**Which value of the biaxial strain in the (10-10) plane gives AlAgO2 (R-3m) the wanted minimum direct gap**

The aim was a minimum direct gap of 2.576 eV for AlAgO2 (R-3m), within 0.020 eV, by varying the biaxial strain in the (10-10) plane. Calculations used PBEsol in CP2K. Only 0, +0.8, +1.6 and +2.4 % are available as settings for the runs.

Starting at 0 %, we obtain 2.860 eV. The result of the first run was too high. That run used a setting at the end of the range, so only one side was left to search. With +0.8 %, the value was 2.780 eV.

A straight line through the last two runs reaches the target at about +2.84 %. The nearest available setting is +2.4 %, which gives 2.370 eV. From a straight line through the last two results, the target lies at about +1.60 %. At +1.6 %, the closest setting, the value is 2.573 eV. The search stops here, since the result matches 2.576 eV within the tolerance.

The table summarizes the runs described above in chronological order.

```
strain (%),minimum direct gap (eV)
0,2.860
0.8,2.780
2.4,2.370
1.6,2.573
```